At what share of Se replaced by Te is the volume per atom of Bi2Sb2Se3S3 (R3m) equal to 25.93 Å³, within 0.10 Å³? We answer with PBE+D3(BJ) runs in CP2K. The search is restricted to 0, 16.7, 50, 83.3 and 100 %, since no other settings can be run.

Start at 83.3 %: the result is 28.09 Å³. The value is above the target, but one point gives no direction. A second run at 16.7 % gives 26.37 Å³. The last step pointed the right way but stopped short. At 0 %, further on, the result is 25.94 Å³. The result meets the target 25.93 Å³ within the tolerance, so no further run is needed.